FeNi (P4/mmm): the thickness of a film with (101) faces that gives a density of states near the Fermi level of 0.81 states/eV per atom within 0.01 states/eV per atom is sought. Each run uses PBE in the unnamed plane-wave code. We can compute at 4.1, 8.2, 12.3 and 16.5 Å, and at no setting in between.

First run at 16.5 Å gives 0.78 states/eV per atom. Run one sat at the edge of the available settings and came out too low. With one side left to search, 12.3 Å is next. Result: 0.81 states/eV per atom. That meets the target of 0.81 states/eV per atom within tolerance. Search closed after two runs.